Among 9 crystals that contain phosphorus, one with a volume per atom of 28.53 Å³, within 0.60 Å³, is sought. Calculations with PBE+D3(BJ) in VASP are run one candidate at a time.

For each candidate, the known mean atomic mass is shown in the table.

```
candidate    structure  mean atomic mass (u)
BiPTe2S            R3m                105.44
SnBi2P2I2          R3m                121.77
TaPBr            P-3m1                 97.28
GaAlP2             R3m                 39.66
ZnPO3               R3                 28.87
SbP               Aem2                 76.37
Al4As2PN          Pmm2                 37.84
Al4B4As3PN4      P-6m2                 28.93
Hg2PCl             R3m                116.90
```

Earlier results for crystals that contain phosphorus show a trend. Those with a higher mean atomic mass mostly have a larger volume per atom. We use this to guide the choice.

1. First, ZnPO3 is calculated. The result is 14.52 Å³.
2. This is under the target. Next is SnBi2P2I2, with a higher mean atomic mass of 121.77 u. The result is 28.49 Å³.

This is the crystal we were looking for. No more candidates are needed.